Pressure as a means of setting the mean nearest-neighbour distance of Si6GeSn (P-42m)

For Si6GeSn (P-42m), the pressure is sought that yields a mean nearest-neighbour distance of 2.404 Å, with a tolerance of 0.001 Å. Answers are obtained from SevenNet-0 calculations carried out with SevenNet. Runs could be performed exclusively at 0, 0.5, 1, 1.5 and 2 GPa, and no intermediate settings were considered.

The search starts at 1.5 GPa and returns 2.389 Å.

The current value is too low. As pressure usually brings the atoms closer together, the appropriate next setting is 0.5 GPa, for which the calculation returned 2.399 Å.

The straight line through the preceding two runs meets the target at roughly 0.00 GPa. At the nearest available setting, 0 GPa, the result is 2.404 Å.

With 2.404 Å at 0 GPa, the target of 2.404 Å is reached after three runs.